## Finding the biaxial strain in the (001) plane that gives GeSnSeS3 (Ima2) the wanted band gap

Here the target is a band gap of 0.228 eV for GeSnSeS3 (Ima2), within 0.010 eV, and the quantity we vary is the biaxial strain in the (001) plane. Calculations are done with r2SCAN in GPAW 26.7.0. Keep in mind that calculations are available only at -1.5, 0, +1.5 and +3 %, so the answer has to be one of these settings.

At 0 %, the first calculation yields 0.359 eV. Since the result lies above the target and a single run shows no trend, we add a run at -1.5 %. It gives 0.411 eV. Drawing a straight line through the last two results, we expect the target at about +3.8 %. The nearest setting we can use is +3 %, and it gives 0.202 eV. With the target bracketed by 0 % and +3 %, we choose +1.5 % between them and get 0.275 eV. Neither +1.5 % nor +3 % gives a result within the tolerance, although the target of 0.228 eV lies between them and they are adjacent settings. The closest result is the one for +3 %, namely 0.202 eV. A straight-line estimate between the two places the target at about +2.5 %.